We search for the thickness of a film with (110) faces that sets the mean nearest-neighbour distance of NiPt (P4/mmm) to 2.550 Å within 0.003 Å. Each run uses PET-OMat-S in UPET. Calculations are available only at 3.8, 7.7, 11.5 and 15.4 Å.

The initial setting is 11.5 Å. It yields 2.612 Å. This value is too high. One run does not show the direction, so we try 3.8 Å. It gives 2.551 Å. The target, 2.550 Å, is thus met within the tolerance. In total the search took two runs.